We look for the biaxial strain in the (001) plane that brings the density of Zn2CdS3 (I-4m2) to 4.335 g/cm³, to within 0.008 g/cm³, with Stillinger-Weber calculations run in LAMMPS. Calculations are limited to the settings -2, -1, 0, +1 and +2 %.

A first calculation at 0 % yields 4.399 g/cm³. So far the result is too high, and stretching a crystal usually lowers its density. The search therefore moves to +1 % and obtains 4.359 g/cm³.

From a straight line through the last two points, the target lies at about +1.6 %. At +2 %, the nearest available setting, the run gives 4.319 g/cm³. No setting reaches the target 4.335 g/cm³ within the tolerance. The target lies between the results for the neighbouring settings +1 % and +2 %, and the closer one is +2 % with 4.319 g/cm³. Linear interpolation puts the target at about +1.6 %.